# Pb2SeS (P4/mmm): setting the maximum zone-centre phonon frequency without LO shift by adjusting the biaxial strain in the (100) plane

The aim was a maximum zone-centre phonon frequency without LO shift of 88.5 cm⁻¹ for Pb2SeS (P4/mmm), within 1.0 cm⁻¹, by adjusting the biaxial strain in the (100) plane. All runs were PBEsol calculations in VASP. The set-up only allows runs at -0.75, 0, +0.75 and +1.5 %, so I can't check any intermediate values.

At 0 %, the starting point, the result was 101.7 cm⁻¹. Since the result is above the target and one run says nothing about the direction, I ran a second calculation at -0.75 %, which came to 109.8 cm⁻¹. Drawing a straight line through the last two results gives about +1.22 % for the target. The closest setting I could use was +1.5 %, and there the result was 88.1 cm⁻¹. That falls within the tolerance, so no further runs were needed.

All the runs are set out below in chronological order.

```
strain (%)  max. phonon at Γ, no LO shift (cm⁻¹)
0                                          101.7
-0.75                                      109.8
1.5                                         88.1
```